The search covers 10 crystals of space group Immm and looks for a formation energy of -0.308 eV/atom within 0.070 eV/atom. Each candidate is calculated in turn with PBE in VASP 6.6.1. The following table gives the mean atomic mass of every candidate, known in advance.

```json
[
  {"candidate": "SnBi2SeS2", "mean atomic mass (u)": 113},
  {"candidate": "Pr4Er5Cr10Ge10", "mean atomic mass (u)": 91},
  {"candidate": "Ga4Mo", "mean atomic mass (u)": 75},
  {"candidate": "Mg3Zn2O5", "mean atomic mass (u)": 28},
  {"candidate": "Tm6Ni2Sn", "mean atomic mass (u)": 139},
  {"candidate": "ZrHf2C3", "mean atomic mass (u)": 81},
  {"candidate": "Zr4Hf3N7", "mean atomic mass (u)": 71},
  {"candidate": "SiGeSn6O16", "mean atomic mass (u)": 45},
  {"candidate": "Zr3MnNi2Si6", "mean atomic mass (u)": 51},
  {"candidate": "PrIn6Fe6", "mean atomic mass (u)": 90}
]
```

The choice is guided by earlier results for crystals of space group Immm: a higher mean atomic mass there mostly comes with a higher formation energy. The first candidate is Mg3Zn2O5, with a formation energy of -2.156 eV/atom. Since the value is too low, the next candidate is Pr4Er5Cr10Ge10, whose mean atomic mass is higher (91 u). Result: -0.349 eV/atom. With this crystal the target -0.308 eV/atom is met, and the search ends after two runs.